We ask at which strain along [111] under uniaxial stress the density of FeCo (CsCl type) reaches 8.426 g/cm³, within 0.009 g/cm³, and answer with rSCAN calculations in VASP. Runs are available at -2, -1, 0, +1 and +2 % and at no other setting, so the answer must be one of these.

The first run, at 0 %, gives 8.378 g/cm³. The value so far is too low. Since stretching a crystal usually lowers its density, we move to -2 %, which gives 8.479 g/cm³.

We fit a straight line to the last two runs and read off about -1.0 %. The run at -1 %, nearest to that, gives 8.428 g/cm³. This is within the tolerance, so the search stops here.